The aim is to identify, among 12 crystals of space group P3m1 that contain selenium, one whose band gap equals 0.640 eV within 0.100 eV. Each candidate is calculated separately in VASP using HSE03. The calculations start from structures that had already been relaxed at the PBEsol level.

Each candidate is listed below with its previously known mean atomic mass.

| candidate | mean atomic mass (u) |
|---|---|
| Zn2Cd2SeS3 | 66.3 |
| ZnHgSe2 | 106.0 |
| Cd4Se3S | 89.8 |
| MnCdSe2 | 81.3 |
| Cd6Te2Se3S | 99.9 |
| Hg2SeS | 128.1 |
| Cd2SeS | 84.0 |
| ZnCdTeSe | 96.1 |
| Mg2Zn2SeS3 | 44.3 |
| MgCdSeS | 61.9 |
| ZnBeSe2 | 58.1 |
| Cd8Se3S5 | 81.0 |

In earlier results for crystals of space group P3m1 that contain selenium, those with a higher mean atomic mass have, for the most part, a smaller band gap. The selection of candidates takes this into account. For the first candidate, Cd6Te2Se3S, the calculation yields 0.000 eV. Too low. The search turns to Cd2SeS, whose mean atomic mass of 84.0 u is lower, and finds 1.575 eV. A linear estimate from the two most recent results places the target near a mean atomic mass of 93.4 u. The closest remaining candidate is ZnCdTeSe (96.1 u), which yields 0.652 eV. The deviation from the target is within the tolerance, which identifies this crystal as the one sought.